Using MACE-MPA-0 in MACE, we calculated the bulk modulus of one candidate at a time, looking among 13 crystals of space group P3m1 for a value of 221.2 GPa within 8.0 GPa. Before the search, we gathered the volume per atom of each candidate from earlier calculations:

```
candidate    volume per atom (Å³)
InNi2AgSb                    17.5
TiNbN2                       12.4
BeCd5Se3S3                   26.0
AuPdSnBi                     23.5
Al2InAsP2                    23.4
Mg2HgS3                      24.5
ZnSnAsP                      24.9
FeCuSe2                      21.4
AlIn2Sb2N                    26.6
Zr2NbW3N6                    11.2
Ti4WMo3C4N4                  10.2
MnCoTeSe                     18.7
FeMoBiP                      16.7
```

The choice was guided by earlier results for crystals of space group P3m1: among them, a larger volume per atom mostly came with a lower bulk modulus.

The first candidate was ZnSnAsP, whose bulk modulus came out as 51.2 GPa. Since the value was below the target, the search moved to a smaller volume per atom with TiNbN2, at 12.4 Å³, which gave 223.9 GPa. With the value inside the tolerance around the target of 221.2 GPa, this crystal was the answer, found after two runs.